## Finding the biaxial strain in the (001) plane that gives Hf2N2O (C2/c) a target volume per atom

Target: a volume per atom of 12.093 Å³ ± 0.020 Å³ for Hf2N2O (C2/c). The setting varied is biaxial strain in the (001) plane, and each run is a PBEsol calculation in VASP. The available settings are limited to -3, -2, -1 and 0 %.

The first run, at 0 %, gives 12.231 Å³.

The value so far is too high. Since stretching a crystal usually gives it more volume, the next run used −1 %, which gave 12.104 Å³.

As this is close enough to the target of 12.093 Å³, no further runs were needed.